Which of 11 crystals of space group P3m1 has a maximum zone-centre phonon frequency without LO shift of 203.41 cm⁻¹, to within 20.00 cm⁻¹? The maximum zone-centre phonon frequency without LO shift is obtained candidate by candidate from PET-OMat-S calculations in UPET 0.3.1.

Already known for all candidates is the mean atomic mass, shown in the table below.

```
candidate,mean atomic mass (u)
Si5C7,18.71
Al4SbAs3,56.81
Zn5NiO6,40.13
WMo3N4,65.96
HfTi2W3N6,75.82
Ce2AsN,92.29
CuAgAu3Sn3,139.81
GaBiAsP,96.15
VMoSi2C4,31.39
GaIn2As3,87.35
TiAl3Co,37.55
```

In earlier work on crystals of space group P3m1, crystals with a higher mean atomic mass were mostly found to have a lower maximum zone-centre phonon frequency without LO shift. The search uses this tendency to select candidates.

1. The first candidate is Ce2AsN, with a maximum zone-centre phonon frequency without LO shift of 321.35 cm⁻¹.
2. As the result exceeds the target, the next candidate has a higher mean atomic mass. This is GaBiAsP, at 96.15 u, which gives 328.33 cm⁻¹.
3. For GaBiAsP, the value departs from the target rather than approaching it. The mean atomic mass thus accounts for only part of the variation, and further candidates are needed. A result above the target calls for a crystal with a higher mean atomic mass. The next candidate, CuAgAu3Sn3 (139.81 u), gives 204.15 cm⁻¹.

This crystal is therefore the one sought, and the search ends.